# A target band gap among crystals that contain silicon

We now seek, among 11 crystals that contain silicon, a crystal with a band gap of 1.663 eV, allowing 0.200 eV. The band gap is obtained with TPSS in Quantum ESPRESSO for one candidate after another. A word on the structures: they were relaxed with PBE before the calculations reported here.

The mean atomic mass is already known for all candidates. It is listed in the following table.

\begin{tabular}{lrr}
\hline
candidate & structure & mean atomic mass (u) \\
\hline
Hf2TiSi3C6 & P31m & 46.8 \\
TiSiC2 & P3m1 & 25.0 \\
HfSiO4 & F-43m & 45.1 \\
Zr2TiSiO8 & I-4m2 & 32.2 \\
NiSi & CsCl type & 43.4 \\
MgSiN2 & P3m1 & 20.1 \\
WSi2 & fluorite & 80.0 \\
NiSi & P2\_13 & 43.4 \\
WSi2 & I4/mmm & 80.0 \\
SiO2 & P3\_221 & 20.0 \\
Si7C & P3m1 & 26.1 \\
\hline
\end{tabular}

Among crystals that contain silicon, a higher mean atomic mass has mostly gone together with a smaller band gap in earlier results, and the search makes use of this.

For Si7C, the first candidate, the calculation gives a band gap of 0.000 eV. Too low. Following the rule of thumb, we choose SiO2, whose mean atomic mass of 20.0 u is lower, and find 6.154 eV. Joining the last two results by a straight line, we expect the target at a mean atomic mass of about 24.5 u. Among those left, TiSiC2 (25.0 u) is nearest and gives 1.103 eV. A straight line through the last two points meets the target at a mean atomic mass of about 24.4 u. The nearest candidate left, MgSiN2 with 20.1 u, gives 1.674 eV. Since the result is within the tolerance, the search has found its crystal.